The volume per atom of crystals that contain selenium and how to select by it

Using PBEsol calculations in VASP, one crystal at a time, we look among 12 crystals that contain selenium for a volume per atom of 25.260 Å³, within 0.400 Å³. We begin with the mean atomic mass, already known for each candidate and collected in the table.

<table>
<tr><th>candidate</th><th>mean atomic mass (u)</th></tr>
<tr><td>Pb5Te4Se (R-3m)</td><td>163</td></tr>
<tr><td>Hf3TeSe4S (Cm)</td><td>112</td></tr>
<tr><td>ZnPb6Se7 (R-3m)</td><td>133</td></tr>
<tr><td>Al4Te2SeS (Cm)</td><td>59</td></tr>
<tr><td>MgCd2Te2Se (Cm)</td><td>97</td></tr>
<tr><td>SiSnSe (P4/nmm)</td><td>75</td></tr>
<tr><td>Sb2SeO2 (I4/mmm)</td><td>71</td></tr>
<tr><td>ScPb3Se4 (Pm-3m)</td><td>123</td></tr>
<tr><td>MgCdSe2 (R-3m)</td><td>74</td></tr>
<tr><td>Zn2Cd4Te5Se (Pmm2)</td><td>108</td></tr>
<tr><td>Al2GaInSe5S (Pm)</td><td>67</td></tr>
<tr><td>In2TeSe (Ima2)</td><td>109</td></tr>
</table>

To guide the choice, we use what earlier results for crystals that contain selenium show, namely that a higher mean atomic mass usually comes with a larger volume per atom.

We start with Sb2SeO2, for which the calculation gives 16.517 Å³. That falls short, so we pick a candidate with a higher mean atomic mass, namely ZnPb6Se7 (133 u), which yields 26.811 Å³. The straight line through the two latest results meets the target at a mean atomic mass of about 124 u. Among the remaining crystals ScPb3Se4, with 123 u, is closest, and its result is 26.576 Å³. We are above the target and therefore move to a lower mean atomic mass. For Hf3TeSe4S, at 112 u, we find 25.243 Å³. The result meets the condition, so this is the crystal sought, found after four runs.